Search over strain along [11-20] under uniaxial stress for the transverse strain of Al2NiCu4Ag (R3m)

Al2NiCu4Ag (R3m), transverse strain. Want -0.639 %, within 0.070 %. Will scan strain along [11-20] under uniaxial stress. PBE calculations in SIESTA. We can compute at -1.6, -0.8, +0.8 and +1.6 % and at no other settings.

Run 1, at -1.6 %, gives 0.805 %.

The result is too high. From physics, a crystal that is stretched in one direction usually shrinks across it. So the search goes to -0.8 %. It gives 0.355 %.

From a straight line through the last two results: about +0.97 %. Nearest setting, +0.8 %, gives -0.329 %.

By a straight line through the last two points, the target lies at about +1.53 %. The run at +1.6 %, the closest setting available, gives -0.606 %.

This is within the tolerance of the target. The search ends.